Picking one of the crystals that contain germanium by its minimum direct gap

The task is to find a crystal with a minimum direct gap of 1.72 eV among 8 crystals that contain germanium. A result within 0.05 eV counts. We run revPBE in GPAW 26.7.0, one candidate at a time.

We already know the mean nearest-neighbour distance of every candidate from earlier calculations. Here they are.

| candidate | structure | mean nearest-neighbour distance (Å) |
|---|---|---|
| HfGeO4 | P-4m2 | 1.969 |
| Ge3N4 | Fd-3m | 1.958 |
| Si3Ge | Imm2 | 2.395 |
| ZrGeO4 | P-4m2 | 1.962 |
| GeSn3O8 | Cmmm | 2.005 |
| Si5Ge6Sn | P-4m2 | 2.470 |
| GeO2 | Fd-3m | 1.752 |
| MgGeSeS | R3m | 2.685 |

Among crystals that contain germanium, a larger mean nearest-neighbour distance mostly goes with a smaller minimum direct gap. This guides our choice.

1. Our first calculation is for MgGeSeS. It gives 1.23 eV.
2. With the result below the target, the search moved to Si3Ge, whose mean nearest-neighbour distance is smaller at 2.395 Å, and obtained 0.64 eV.
3. This is a setback. Si3Ge took us away from the target, against the rule of thumb. The mean nearest-neighbour distance alone does not decide the result. We go on. Since the value is too low, a crystal with a smaller mean nearest-neighbour distance is chosen next. This is GeO2, with 1.752 Å, and it gives 2.10 eV.
4. Fit a straight line to the last two points. The target falls at a mean nearest-neighbour distance of roughly 1.919 Å. We pick Ge3N4 (1.958 Å), the nearest one left. We get 1.73 eV.

That is our crystal. In total we made four runs.